## The change in volume per atom of arsenic-doped crystals: a screening for a target value

Which of 11 arsenic-doped crystals has a change in volume per atom of 4.92 %, within 0.20 %? Calculations with PET-OMat-S in UPET are run for one candidate at a time.

The starting point is the distance to the site's neighbours of each candidate, taken from earlier calculations. The table lists them.

\begin{tabular}{lrrr}
\hline
candidate & crystal structure & defect & mean distance to neighbours (Å) \\
\hline
Cd3TeS2 & P3m1 & As-doped, −3\% biaxial strain in the (0001) plane, cell of 24 atoms & 2.600 \\
Ga2InN3 & P6\_3mc & As-doped, cell of 36 atoms & 2.418 \\
SnTe & rock salt & As-doped, cell of 32 atoms & 2.986 \\
Si4Ge5Pb & I-4m2 & As-doped, cell of 50 atoms & 2.489 \\
WSiGe & P4/nmm & As-doped, cell of 24 atoms & 2.692 \\
ZnCN2 & I-42d & As-doped, cell of 32 atoms & 1.805 \\
MnGaGe & P4/nmm & As-doped, cell of 24 atoms & 2.664 \\
Mg2ZnSe2S & Cmc2\_1 & As-doped, cell of 48 atoms & 2.496 \\
Zr3Ti3SiGe2 & P-62m & As-doped, cell of 54 atoms & 2.810 \\
Mg3P2 & Ia-3 & As-doped, cell of 40 atoms & 2.649 \\
CoPdSi & P-62m & As-doped, cell of 27 atoms & 2.420 \\
\hline
\end{tabular}

Among arsenic-doped crystals, a larger distance to the site's neighbours mostly goes with a smaller value of the change in volume per atom, according to earlier results. The search uses this relation.

1. First, As-doped Mg2ZnSe2S is examined. Its change in volume per atom is 0.31 %.
2. Too low a value calls for a smaller distance to the site's neighbours. The candidate As-doped Ga2InN3, with 2.418 Å, is calculated next and gives 4.07 %.
3. The value falls short of the target, so the search moves to a smaller distance to the site's neighbours. The next candidate, As-doped ZnCN2, has 1.805 Å. It yields 4.84 %.

This is the crystal that was looked for. No further candidate needs to be examined.